Among 10 crystals that contain aluminium, we seek one with a longitudinal speed of sound of 4.1 km/s ± 0.2 km/s, computing candidates in turn with SevenNet-l3i5 using SevenNet.

The mean nearest-neighbour distance of each candidate is known from earlier calculations, as listed below.

| candidate | structure | mean nearest-neighbour distance (Å) |
|---|---|---|
| Sc2AlInO6 | R3 | 2.000 |
| AlIn3Bi2P2 | R3m | 2.694 |
| Al3SbAs2 | Cm | 2.536 |
| AlRu2Mo | Heusler | 2.650 |
| AlTlCdTe4 | I-4 | 2.736 |
| AlNi2Cu | P4/mmm | 2.494 |
| MgZnAl4O8 | Cm | 1.909 |
| CsAlSiO4 | Pnc2 | 1.844 |
| Al3Ga3SbAs5 | P3m1 | 2.504 |
| AlGa2P2N | Imm2 | 2.170 |

Earlier results for crystals that contain aluminium show that a larger mean nearest-neighbour distance mostly goes with a lower longitudinal speed of sound, which guides the choice.

The first candidate, AlRu2Mo, gives 6.0 km/s. Since the value lies above the target, we turn to AlTlCdTe4, whose mean nearest-neighbour distance is larger at 2.736 Å. It gives 2.6 km/s. A straight line through the last two results puts the target at a mean nearest-neighbour distance of about 2.698 Å. Of the remaining candidates, AlIn3Bi2P2 (2.694 Å) comes nearest and gives 3.1 km/s. The search ends without a match. The results so far and the guiding rule place the wanted mean nearest-neighbour distance between 2.650 Å and 2.694 Å, but no untried candidate falls in this interval. The closest result is that of AlIn3Bi2P2, at 3.1 km/s.